I looked for the strain along [001] under uniaxial stress that gives BeCl2 (Ibam) a minimum direct gap of 8.737 eV, allowing 0.020 eV either way. The calculations use PBE0@PBE in GPAW. Before these calculations I relaxed the structures with r2SCAN+D3(BJ). The available runs cover 0, +1.5, +3 and +4.5 % and nothing in between.

The first run, at 0 %, gives 8.794 eV. My first run used a setting at one end of the available range, and the value came out too high. That left only the settings on one side. I ran +3 % next, and it gave 8.786 eV. I go further in the same direction, to +4.5 %, and obtain 8.706 eV. The search ends without a match. The target, 8.737 eV, falls between the results for the neighbouring settings +3 % and +4.5 %, and neither of them is close enough. I list +4.5 % as the nearest, with 8.706 eV. Interpolating linearly between the two, I would expect the target at about +3.9 %.